At which biaxial strain in the (100) plane does the volume per atom of Zr2Ti2NbN5 (Immm) reach 10.602 Å³, within 0.030 Å³? I ran PBEsol calculations in VASP to find out. The settings we could run are -1.5, 0, +1.5 and +3 %. Nothing in between was computed.

At +1.5 % the result is 10.806 Å³. The value so far is too high. Since stretching a crystal usually gives it more volume, the next run goes to -1.5 %, which gives 10.412 Å³. The last two runs, joined by a straight line, hit the target at roughly -0.1 %. 0 % is the nearest setting I can use, and it gives 10.603 Å³. Good enough. The search ends here, after three runs in total.